## Tuning the volume per atom of TaNb6 (I4/mmm) by biaxial strain in the (001) plane

We searched for the biaxial strain in the (001) plane that brought the volume per atom of TaNb6 (I4/mmm) to 18.316 Å³, to within 0.020 Å³, using r2SCAN calculations in the unnamed plane-wave code. Only a fixed set of settings was available for the simulations: 0, +0.8, +1.6 and +2.4 %.

The first run, at 0 %, gave 18.029 Å³.

The value so far was too low. Since stretching a crystal usually gives it more volume, the next run used +1.6 %, which gave 18.273 Å³.

Since the last step had not gone far enough, a run at +2.4 % followed. It gave 18.360 Å³.

The search ended without a match. Between +1.6 % and +2.4 %, adjacent in the list of settings, the result passed through 18.316 Å³, but neither run was close enough. The nearer result belonged to +1.6 %, at 18.273 Å³. Drawing a straight line between the two suggested the target would be reached at roughly +2.00 %.